The task was to identify which of 16 crystals that contain vanadium has an effective hole mass of 2.887 mₑ within 0.080 mₑ. The effective hole mass was computed successively for individual candidates with r2SCAN in GPAW.

For each candidate, the band gap is already available from earlier calculations and is given in the table below.

```
candidate,band gap (eV)
Cs2CaV4O12 (P4/mmm),2.83
Rb2LiVS4 (Fddd),1.84
VAgO3 (R-3),1.61
YVNi2Sn2 (R3m),0.44
TaVO5 (P2_1/m),1.87
VAg3O4 (C2/c),1.14
V2O5 (Pmmn),2.05
YVSe4 (I4_1/amd),0.51
LuVS4 (I4_1/amd),0.80
Cs2BaV4O12 (P4/mmm),3.08
V2Cd2O7 (C2/m),2.81
Lu2VAsS8 (I-4m2),1.02
VCu3SeS3 (R3m),1.11
VPb2Se2ClO8 (P2_1),1.53
V2WO8 (Cmm2),1.27
YVS4 (I4_1/amd),0.83
```

Earlier results for crystals that contain vanadium show that those with a larger band gap mostly have a larger effective hole mass. This trend was used to guide the choice among the candidates.

For YVS4, the first candidate, the calculation yields 1.167 mₑ. The value lies below the target. The next candidate, V2Cd2O7, has a larger band gap of 2.81 eV and gives 2.068 mₑ. As the result falls short of the target, we turned to a crystal with a larger band gap, namely Cs2BaV4O12 (3.08 eV), which yields 2.882 mₑ. This crystal thus satisfies the target of 2.887 mₑ within the tolerance and is the one sought.